The question here is which biaxial strain in the (0001) plane sets the band gap of AlGa3O6 (R3) to 2.765 eV, within 0.040 eV, and we answer it with AM05 calculations in VASP. We use crystal structures that were relaxed beforehand with PBE. Only the settings -1, 0, +1 and +2 % are open to calculation.

A first calculation at 0 % gives 3.024 eV. This lies above the target, and a single run does not show which way to go, so we make a second run at +1 %, which gives 2.858 eV.

The last two runs, joined by a straight line, point to about +1.6 %. At +2 %, the nearest available setting, the result is 2.668 eV. The target of 2.765 eV lies between the results for +1 % and +2 %, two neighbouring settings, but neither result falls within the tolerance. The closer of the two is +1 %, with 2.858 eV. A straight line between both results reaches the target at about +1.5 %.

All runs discussed above appear below, listed in the order in which they ran.

```
strain (%)  band gap (eV)
0                   3.024
1                   2.858
2                   2.668
```